For Sr2RuS2O2 (Imm2) we are looking for the biaxial strain in the (001) plane that gives a mean nearest-neighbour distance of 2.3234 Å, with a tolerance of 0.0010 Å. The calculations use SevenNet-l3i5 in SevenNet 0.13.0. Keep in mind that runs are possible only at -1, 0, +1 and +2 %, and at no other setting.

At 0 %, our first calculation comes out at 2.3160 Å. The value so far is too low. We know that stretching a crystal usually moves its atoms apart, so the next setting should be on the side this points to. That is +2 %, and it gives 2.3300 Å. If we draw a straight line through the last two points, it hits the target near +1.1 %. So we run at +1 %, the closest available setting, and get 2.3238 Å. That is within the tolerance, and the search stops after three runs.

Every run mentioned so far appears in the table below, earliest first.

| strain (%) | mean nearest-neighbour distance (Å) |
|---|---|
| 0 | 2.3160 |
| 2 | 2.3300 |
| 1 | 2.3238 |